## Selection among hydrogen interstitials by defect formation energy

The task is to find, among 13 hydrogen interstitials, one with a defect formation energy within 0.080 eV of 0.668 eV. Each candidate requires a separate r2SCAN calculation in the unnamed code.

Known maximum shift of a host atom of the candidates (earlier calculations):

| candidate | crystal structure | defect | max. shift of a host atom (Å) |
|---|---|---|---|
| LaYGeO5 | Pc | H interstitial, cell of 33 atoms | 0.85 |
| TiMo8 | I4/mmm | H interstitial, cell of 28 atoms | 0.07 |
| AlGa2InO6 | Cm | H interstitial, cell of 31 atoms | 0.25 |
| AlP | NiAs type | H interstitial, cell of 49 atoms | 0.21 |
| MgZn2O3 | P3m1 | H interstitial, cell of 37 atoms | 0.79 |
| Hf6O | P-31c | H interstitial, cell of 43 atoms | 0.03 |
| Si3GeSnC3 | R3m | H interstitial, cell of 33 atoms | 0.27 |
| GaInN2 | P3m1 | H interstitial, cell of 37 atoms | 0.58 |
| IrO2 | I4_1/amd | H interstitial, cell of 31 atoms | 0.31 |
| InAu7O4 | C2/m | H interstitial, cell of 37 atoms | 0.71 |
| TaV2 | cubic Laves | H interstitial, cell of 25 atoms | 0.06 |
| VNi3 | I4/mmm | H interstitial, cell of 37 atoms | 0.07 |
| ScGaN2 | P-4m2 | H interstitial, cell of 33 atoms | 0.21 |

Earlier results for hydrogen interstitials show that those with a larger maximum shift of a host atom mostly have a higher defect formation energy. This guides the choice of the next candidate.

1. The H interstitial in TiMo8 is calculated first. Its defect formation energy is 0.025 eV.
2. Since the value lies below the target, the H interstitial in Si3GeSnC3 is chosen for its larger maximum shift of a host atom of 0.27 Å. It yields 0.723 eV.

This is the crystal sought. The search is complete after two runs.